We look among 12 crystals that contain oxygen for a band gap of 2.059 eV within 0.100 eV, calculating one candidate after another with PBE+D3 in CP2K 2026.2.

From earlier calculations, the candidates have the following mean nearest-neighbour distances.

```
candidate   structure  mean nearest-neighbour distance (Å)
AgBiO2         Pmc2_1                                2.284
MgZnCdO3           Cm                                2.022
NaAgO          P4/mmm                                2.395
HgO              Pnma                                2.069
Ag4Te6CO        P-62m                                2.418
SnO2              R32                                1.961
In2O3             R3m                                2.153
Sr3GeO          Pm-3m                                2.746
PbO              Pbcm                                2.288
ZnCd2SnO4        P4mm                                2.170
BaSrAs4O12       P2/m                                1.964
Ge2N2O           Imm2                                1.805
```

The choice is guided by earlier results for crystals that contain oxygen: a larger mean nearest-neighbour distance mostly means a smaller band gap.

First: HgO, giving 1.086 eV.

Too low, hence Ge2N2O, with mean nearest-neighbour distance 1.805 Å, which is smaller. It gives 2.595 eV.

A straight line through the last two results puts the target at a mean nearest-neighbour distance of about 1.899 Å. Nearest among those left is SnO2 (1.961 Å), which gives 2.079 eV.

This matches 2.059 eV within the tolerance, so this crystal is the one looked for.